Target: a volume per atom of 9.535 Å³, within 0.070 Å³, among 11 crystals that contain iron. Each candidate is calculated in turn with PBEsol in the unnamed code. For all candidates, the mean atomic mass is known beforehand:

```json
[
  {"candidate": "Fe7Ru", "structure": "P-6m2", "mean atomic mass (u)": 61.5},
  {"candidate": "Sc2AlFeO6", "structure": "Fm-3m", "mean atomic mass (u)": 26.9},
  {"candidate": "FeAg2GeSe4", "structure": "Pmn2_1", "mean atomic mass (u)": 82.5},
  {"candidate": "Fe2CoNi", "structure": "P4/mmm", "mean atomic mass (u)": 57.3},
  {"candidate": "FeNi6Pt", "structure": "Fm-3m", "mean atomic mass (u)": 75.4},
  {"candidate": "Fe5NiC2", "structure": "C2", "mean atomic mass (u)": 45.2},
  {"candidate": "Fe2Co3Ni3", "structure": "Pmmm", "mean atomic mass (u)": 58.1},
  {"candidate": "MnFeC2O6", "structure": "R32", "mean atomic mass (u)": 23.1},
  {"candidate": "Fe2CoGe", "structure": "F-43m", "mean atomic mass (u)": 60.8},
  {"candidate": "Fe4Ni3", "structure": "C2/m", "mean atomic mass (u)": 57.1},
  {"candidate": "Fe3Co5", "structure": "I4/mmm", "mean atomic mass (u)": 57.8}
]
```

For crystals that contain iron, earlier results show mean atomic masses and volumes per atom rising together in most cases, and the choice of candidates follows this.

The first candidate is Fe2Co3Ni3, with a volume per atom of 10.595 Å³.

To lower the result, Fe4Ni3 is chosen for its lower mean atomic mass of 57.1 u. It gives 11.043 Å³.

Against the rule of thumb, Fe4Ni3 moved the result away from the target. The mean atomic mass is not all that counts, and the search goes on. Since the value exceeds the target, Fe5NiC2 follows, with a lower mean atomic mass (45.2 u) and a result of 9.552 Å³.

The result meets the target of 9.535 Å³ within tolerance, and the search ends with this crystal after three runs.